## Finding the pressure at which TaNb3O8 (C2/m) reaches a target density

Which pressure gives TaNb3O8 (C2/m) a density of 7.124 g/cm³? We accept results within 0.020 g/cm³. The calculations use MACE with MACE-MPA-0. The available settings are 0, 5, 10 and 15 GPa. Runs at any other setting are not possible.

Our first calculation is at 0 GPa. It yields 6.674 g/cm³. With the value too low, and knowing that pressure raises the density, we choose 5 GPa. This run gives 6.813 g/cm³.

Fit a straight line to the last two points. It predicts the target at about 16.2 GPa. So we try 15 GPa, which gives 7.122 g/cm³. It is within the tolerance. So three runs were enough to reach the target.